For Mg4Zn3O7 (R-3m), the aim is a minimum direct gap of 2.41 eV, within 0.01 eV, and the quantity to be varied is the pressure. The calculations were carried out at the LDA level in CP2K 2026.2. The calculations start from structures that had been relaxed with r2SCAN. Calculations are, however, available only at 0, 2, 4 and 8 GPa, so the answer must be drawn from these settings alone.

The first run, at 0 GPa, gives 2.28 eV.

2 GPa is taken next, because the first run, made at the outermost setting, returned a value that was too low and so left only one direction open. The value at 2 GPa is 2.34 eV.

Drawing a straight line through the two most recent results, one expects the target at roughly 4.3 GPa. At 4 GPa, the nearest available setting, the value is 2.41 eV.

The target of 2.41 eV is thereby met to within the tolerance, and the search stops here.